This study addressed the strain along [100] under uniaxial stress required for a transverse strain of 0.41 % in Na2CaIN (P4/mmm), within 0.06 %. The transverse strain was calculated with PET-OMat-S using UPET. Only the settings -3, -1.5, +1.5 and +3 % were available for the calculations.

A first calculation was performed at +3 % and yielded -0.51 %. Because a crystal that is stretched in one direction usually shrinks across it and the last result was too low, the search proceeded to +1.5 %. This run gave -0.26 %.

A linear estimate from the last two runs placed the target near -2.5 %. The run at -3 %, the closest available setting, yielded 0.59 %. A linear estimate based on the last two runs gave about -2.0 %, and the next calculation was made at the nearest setting, -1.5 %. It gave 0.29 %. No available setting met the target. The target of 0.41 % lay between the results for -3 % and -1.5 %, which are neighbouring settings, but neither result fell within the tolerance. The closest was -1.5 %, with 0.29 %. Linear interpolation between the two results placed the target at about -2.1 %.